The question is this. At which biaxial strain in the (10-10) plane does the volume per atom of Al5GaN6 (P31m) reach 10.70 Å³, within 0.03 Å³? We answer it with calculations using PBEsol in VASP 6.6.1. The available settings are limited to 0, +1, +2 and +3 %. Other settings cannot be computed.

The search begins at 0 %, and this run gives 10.61 Å³.

Here the result is too low. Since stretching a crystal usually gives it more volume, we can tell where to look rather than guess. The next run uses +1 %, and it yields 10.76 Å³.

The settings 0 % and +1 % are neighbours, and the target of 10.70 Å³ lies between their results. Neither result is within the tolerance, though. The closest is +1 %, with 10.76 Å³. A straight line between the two results reaches the target at about +0.6 %.